### Searching among crystals that contain gold for a target Fermi velocity

The question here is which of 9 crystals that contain gold has a Fermi velocity of 2.9 ×10⁵ m/s, within 0.2 ×10⁵ m/s. The Fermi velocity is calculated for one candidate at a time with BEEF-vdW in VASP 6.6.1. For each candidate, the volume per atom is already known from earlier calculations and is given in the following table.

| candidate | structure | volume per atom (Å³) |
|---|---|---|
| Au3Pt | Cu3Au type | 17.9 |
| AuPt3 | I4/mmm | 16.5 |
| AuPd3 | I4/mmm | 16.4 |
| NiAu | CsCl type | 14.7 |
| HfAu2 | I4/mmm | 19.0 |
| NbAu2 | I4/mmm | 18.1 |
| YAu2 | I4/mmm | 21.8 |
| AuPt | CsCl type | 17.3 |
| AuPd | CsCl type | 17.3 |

Earlier results for crystals that contain gold show that those with a larger volume per atom mostly have a higher Fermi velocity. This guides the choice among the candidates.

The first candidate is AuPd3, with a Fermi velocity of 2.1 ×10⁵ m/s. The result is too low, so the next candidate should have a larger volume per atom: AuPt, at 17.3 Å³, which gives 4.0 ×10⁵ m/s. The last two results, joined by a straight line, point to a volume per atom of about 16.8 Å³. With 16.5 Å³, AuPt3 comes closest of the remaining candidates. Its result is 2.8 ×10⁵ m/s. This crystal is therefore the one that was sought.